The density of MgTe (wurtzite) depends on the share of Te replaced by S. We look for the share of Te replaced by S at which it equals 3.53 g/cm³, within 0.08 g/cm³. All runs use PBEsol in the unnamed plane-wave code. The allowed settings are 0, 25, 50, 75 and 100 %, and no others.

We begin at 75 %. The result is 2.67 g/cm³. The result is below the target. To learn which way the value moves, we run at 100 %. This gives 2.08 g/cm³.

From the last two points, a straight line predicts the target at roughly 39 %. We choose 50 %, which is closest. The result is 3.16 g/cm³. A linear estimate from the last two runs gives about 33 %. The nearest setting we can use is 25 %. There the value is 3.51 g/cm³. The tolerance is met. The search took four runs.

All runs from this exercise are collected in the following table. The order is the order of calculation.

```
share replaced (%)  density (g/cm³)
75                             2.67
100                            2.08
50                             3.16
25                             3.51
```